Among 12 films with (11-20) faces that contain zirconium, one with a work function of 3.450 eV, within 0.060 eV, is sought. Candidates are calculated one at a time with r2SCAN in VASP. The mean nearest-neighbour distance of the candidates, taken from earlier calculations, is listed below.

```
candidate,crystal structure,film,mean nearest-neighbour distance (Å)
Zr(11-20),hcp,9.6 Å,3.060
Zr2CN(11-20),R-3m,8.2 Å,2.213
ZrVC2(11-20),R-3m,4.7 Å,2.078
SrZrPI(11-20),R3m,6.1 Å,2.777
ZrTi2(11-20),P-6m2,9.4 Å,2.777
ZrB2(11-20),P6/mmm,7.9 Å,2.013
ZrBeB(11-20),P-6m2,5.1 Å,2.071
ZrHfN2(11-20),P-6m2,4.7 Å,2.105
ZrHf2CN(11-20),R3m,9.7 Å,2.152
ZrTiN2(11-20),P-6m2,7.6 Å,2.074
SrZrO2(11-20),R3m,3.6 Å,2.186
MgZr(11-20),R-3m,7.6 Å,2.958
```

Among films with (11-20) faces that contain zirconium, a larger mean nearest-neighbour distance mostly goes with lower values of work function, according to earlier results. The search uses this.

The first result, for SrZrO2(11-20), is 2.586 eV.

Too low. Moving to a smaller mean nearest-neighbour distance, the next candidate is ZrB2(11-20) (2.013 Å), which yields 3.967 eV.

Linear estimate from the last two results: a mean nearest-neighbour distance of about 2.078 Å. Next is ZrVC2(11-20), nearest at 2.078 Å, giving 3.823 eV.

The value is too high, so ZrHf2CN(11-20) is tried next for its larger mean nearest-neighbour distance of 2.152 Å. It gives 3.450 eV.

This crystal is the one looked for, found after four runs.